This search looks for a volume per atom of 14.54 Å³, within 0.70 Å³, among 15 crystals that contain antimony. Each candidate is calculated in turn, using MACE-MPA-0+D3(BJ) in MACE 0.3.16. The table lists the mean atomic mass of each candidate. These values are already known.

| candidate | structure | mean atomic mass (u) |
|---|---|---|
| BiSb5Te6 | P3m1 | 131.95 |
| BiSb3Se6 | Cm | 104.81 |
| La4Pt4BiSb3 | P-43m | 159.19 |
| LiInBi4Sb4Te14 | P2/m | 134.63 |
| Ba5CaSb2N2 | I4/mmm | 99.83 |
| BiSb3Te6 | Cm | 133.99 |
| NaSbO2 | C2/c | 44.19 |
| Al4SbAsP2 | P-42m | 45.82 |
| GaInSb2 | Pmn2_1 | 107.02 |
| BiSb3Te4Se2 | Cm | 124.26 |
| LiSbSe2 | P4/nmm | 71.66 |
| BiSbTe3 | P3m1 | 142.71 |
| In4Sb3As | Cm | 112.44 |
| BiSbTe3 | P2/m | 142.71 |
| SnSb2O6 | R3 | 50.91 |

Among crystals that contain antimony, a higher mean atomic mass mostly goes with a larger volume per atom. Earlier results show this, and the search uses it.

1. First we calculate BiSb5Te6. The volume per atom is 31.73 Å³.
2. This is too high. So a crystal with a lower mean atomic mass is next: NaSbO2, with 44.19 u. It gives 15.11 Å³.

This crystal is the match. The search took two runs.